At which biaxial strain in the (001) plane does the maximum zone-centre phonon frequency without LO shift of MoO3 (P2_1/m) reach 1040.9 cm⁻¹, within 0.9 cm⁻¹? Calculations with r2SCAN+rVV10 in the unnamed plane-wave code answer this. Only the values 0, +1.5, +3 and +4.5 % can be sampled in the calculations.

At +1.5 %, the first run gives 1043.5 cm⁻¹.
The value is too high. A second run, at +3 %, is needed to see which way to go. It gives 1039.1 cm⁻¹.
No setting meets the target. The settings +1.5 % and +3 % are neighbours, and the target of 1040.9 cm⁻¹ lies between their results. Neither result is within the tolerance. The closest is +3 %, with 1039.1 cm⁻¹. A straight line between the two results reaches the target at about +2.4 %.